# Identification of a crystal with a target maximum zone-centre phonon frequency without LO shift among crystals of three elements

Calculations with PET-OMAD-S in UPET 0.3.1 are used to search 10 crystals of three elements for one with a maximum zone-centre phonon frequency without LO shift of 263.5 cm⁻¹, within 20.0 cm⁻¹. Only one candidate is calculated at a time. For each candidate, the mean nearest-neighbour distance has been calculated previously. These values are collected in the table.

| candidate | structure | mean nearest-neighbour distance (Å) |
|---|---|---|
| NbCu3Se4 | P-43m | 2.4298 |
| Al2BP3 | P3m1 | 2.1693 |
| Ta3SiB2 | P-3m1 | 2.3128 |
| Nb2SiC | Pmc2_1 | 2.2381 |
| Ti3AlB | Pm-3m | 2.2931 |
| SrCo2Si2 | I4/mmm | 2.4259 |
| TaInO4 | P2/c | 1.9652 |
| ZrZnAg2 | Heusler | 2.8150 |
| Ca3BiN | Pm-3m | 2.6225 |
| Al3Cu2Ag | P2/m | 2.5907 |

The selection is guided by earlier results for crystals of three elements, in which a larger mean nearest-neighbour distance mostly accompanies a lower maximum zone-centre phonon frequency without LO shift.

The search is begun with Ti3AlB, for which 700.0 cm⁻¹ is obtained. As the result is too high, ZrZnAg2 is taken next, its mean nearest-neighbour distance of 2.8150 Å being larger. The calculation gives 184.8 cm⁻¹. The value lies below the target. A candidate with a smaller mean nearest-neighbour distance is therefore needed, and Al3Cu2Ag, with 2.5907 Å, is calculated, giving 319.7 cm⁻¹. Drawing a straight line through the two most recent results places the target near a mean nearest-neighbour distance of 2.6841 Å. The candidate closest to this is Ca3BiN (2.6225 Å), which yields 312.2 cm⁻¹. On the basis of the results obtained and the rule used to guide the search, the required crystal is expected to have a mean nearest-neighbour distance between 2.6225 Å and 2.8150 Å. None of the candidates not yet calculated falls within this interval. The closest value found is that of Ca3BiN, 312.2 cm⁻¹, and the search is therefore ended after four runs.